## Search among crystals that contain magnesium for a target maximum zone-centre phonon frequency without LO shift

This search looked among 9 crystals that contain magnesium for one with a maximum zone-centre phonon frequency without LO shift of 1914.2 cm⁻¹, within 10.0 cm⁻¹, calculating one candidate after another with PBE in SIESTA. Values of the volume per atom from earlier calculations are given below for all candidates.

```
candidate	structure	volume per atom (Å³)
MgZnNF	P3m1	14.321
Mg2FeH6	Fm-3m	7.300
Mg2Pb	antifluorite	27.911
MgCuO2	P-6m2	11.384
MgS	zinc blende	23.619
Mg3Sb2P4	P-43m	26.522
MgO	wurtzite	12.370
Mg3Te2Se	P-6m2	25.626
MgHfP2	R-3m	18.956
```

The candidates were ordered using earlier results for crystals that contain magnesium: in those, a larger volume per atom mostly meant a lower maximum zone-centre phonon frequency without LO shift.

MgZnNF came first and gave a maximum zone-centre phonon frequency without LO shift of 623.1 cm⁻¹.

The value was below the target. A smaller volume per atom was needed, and Mg2FeH6, at 7.300 Å³, gave 1913.2 cm⁻¹.

This one fell within the tolerance and was taken as the result of the search for 1914.2 cm⁻¹.